At which thickness of a film with (001) faces does the surface energy of Mg2ZnO3 (Immm) reach 2.167 J/m², within 0.002 J/m²? I answer this with PET-OMAD-S calculations in UPET. Only the following settings can be used for a run: 4.5, 9.1, 13.6 and 18.1 Å.

The first run, at 9.1 Å, gives 2.178 J/m². This is too high. To learn which way to move, I run a second point at 4.5 Å, which gives 2.317 J/m². The direction was wrong, so the next run is at 13.6 Å, on the other side. It yields 2.168 J/m². That is within the tolerance, so the search stops here.